To find which of 14 crystals that contain manganese reaches a band gap of 2.2 eV within 0.2 eV, the candidates are calculated one after another with the unnamed plane-wave code at the HSE06 level. The crystal structures used here had previously been relaxed with PBE.

For all candidates the mean atomic mass is available in advance, as the following table shows.

| candidate | mean atomic mass (u) |
|---|---|
| MgMnSe2 (Fd-3m) | 59 |
| MnSe2 (Fd-3m) | 71 |
| MnHg2ReO6 (Fm-3m) | 74 |
| V2MnCdO7 (C2) | 35 |
| Mn2In2N3Cl3 (P-6m2) | 49 |
| MnZnS2 (Cm) | 46 |
| CaLi2Mn3O8 (R-3m) | 25 |
| MnS (I-4m2) | 43 |
| V2MnNiO7 (C2) | 30 |
| MnF2 (rutile) | 31 |
| MnAlGaFeF10 (Cm) | 28 |
| MnGa2FeF10 (C2/m) | 31 |
| TiMn2SnO6 (R3) | 37 |
| LaMnFeIr2As12 (P-1) | 90 |

Since earlier results for crystals that contain manganese show that those with a higher mean atomic mass mostly have a smaller band gap, the mean atomic mass of each candidate offered a guide to where its band gap would lie.

The search starts with TiMn2SnO6, for which the calculation gives 2.8 eV.

Because the last value is too high, MnZnS2 is chosen next for its higher mean atomic mass of 46 u, yielding 3.0 eV.

Against expectation, MnZnS2 takes the search further from the target, showing that the mean atomic mass does not account for everything. As the result exceeds the target, the search turns to a crystal with a higher mean atomic mass, namely MgMnSe2 (59 u), and obtains 2.1 eV.

As this result meets the target within the tolerance, this crystal is the one being looked for, and the search was complete after three runs.